### Locating the strain along [0001] under uniaxial stress at which Mo2SeS3 (P3m1) reached the desired density

We sought the strain along [0001] under uniaxial stress at which Mo2SeS3 (P3m1) had a density of 5.831 g/cm³, within 0.010 g/cm³, and answered the question with PBE+D3(BJ) in GPAW 26.7.0. Calculations could be performed at -3, -2, -1 and 0 %, and at these settings alone.

At -1 %, the first calculation yielded 5.752 g/cm³. The value obtained so far was too low. Since stretching a crystal usually lowers its density, the next run used -3 %, which gave 5.856 g/cm³.

The target was bracketed by the runs at -3 % and -1 %. A run at -2 %, which lay between them, gave 5.804 g/cm³. No setting met the tolerance. The target of 5.831 g/cm³ fell between the results for the adjacent settings -3 % and -2 %, of which -3 % came closer with 5.856 g/cm³. Linear interpolation placed the target at about -2.5 %.

For reference, every run of this search is collected below in chronological order.

| strain (%) | density (g/cm³) |
|---|---|
| -1 | 5.752 |
| -3 | 5.856 |
| -2 | 5.804 |